I searched 11 crystals of three elements for a lattice thermal conductivity at 300 K of 94.70 W/(m K), with a tolerance of 3.00 W/(m K), calculating one candidate at a time with PBEsol in VASP 6.6.1.

The table below lists the Debye temperature of every candidate, as known from earlier calculations.

| candidate | structure | elastic Debye temperature (K) |
|---|---|---|
| Ga2InP3 | P3m1 | 372.4 |
| Na8SeS3 | Pm-3m | 333.7 |
| MgHgSe2 | P-4m2 | 175.7 |
| Li4SeS | P4/mmm | 461.6 |
| GaAl3N4 | I-42m | 806.1 |
| AlIn2N3 | I-4m2 | 467.6 |
| In2SbP | P-4m2 | 227.8 |
| LiNbS2 | P6_3/mmc | 499.0 |
| BaMg2Sb2 | P-3m1 | 249.3 |
| MgCdSe2 | R-3m | 301.4 |
| AlB2Sb3 | I-4m2 | 368.2 |

In earlier results for crystals of three elements, the ones with a higher Debye temperature mostly had a higher lattice thermal conductivity at 300 K, which is what I used here.

1. First I calculated BaMg2Sb2 and got 6.23 W/(m K).
2. To bring the value up, GaAl3N4 is chosen for its higher Debye temperature (806.1 K). Result: 96.51 W/(m K).

That matches 94.70 W/(m K), so this is the crystal I was after, found in two runs.